At what thickness of a film with (001) faces is the ionisation energy of KNaTe (Pnma) equal to 3.57 eV, within 0.01 eV? PBE calculations in GPAW give the answer. The available settings are 4.7, 9.4, 14.1 and 18.7 Å, and no others can be run.

A run at 9.4 Å yields 3.48 eV. This falls short of the target. To find the direction, a second run is made at 14.1 Å. The result is 3.55 eV. The step helped but not enough. Going further, to 18.7 Å, gives 3.57 eV. That result is close enough to 3.57 eV. The search stops after three runs.